The task was to find the biaxial strain in the (110) plane that brought the electronic permittivity of Ga2TeS2 (I4_1md) to 6.71, within 0.02. Each run was a PBEsol calculation done in the unnamed code. We could only run calculations at -0.75, 0, +0.75 and +1.5 %, so we limited the search to these settings.

We started at -0.75 % and got 6.91. We had started at one end of the range, and the result there was already too high. Because no setting lay further out on that side, the search could only continue in the other direction. The next run used 0 % and returned 6.82.

A straight line through the last two runs reached the target at about +0.92 %. The nearest setting available was +0.75 %, which gave 6.74. The value moved toward the target but did not reach it. We went further to +1.5 %, which gave 6.66. We had run out of settings to try. The two neighbouring settings +0.75 % and +1.5 % bracketed the target of 6.71, yet both missed the tolerance. Of the two, +0.75 % came closer, giving 6.74. A linear estimate between them put the target at roughly +1.03 %.

Here are all of the runs from this walkthrough, listed in the order they were made.

```
strain (%)  electronic relative permittivity
-0.75                                   6.91
0                                       6.82
0.75                                    6.74
1.5                                     6.66
```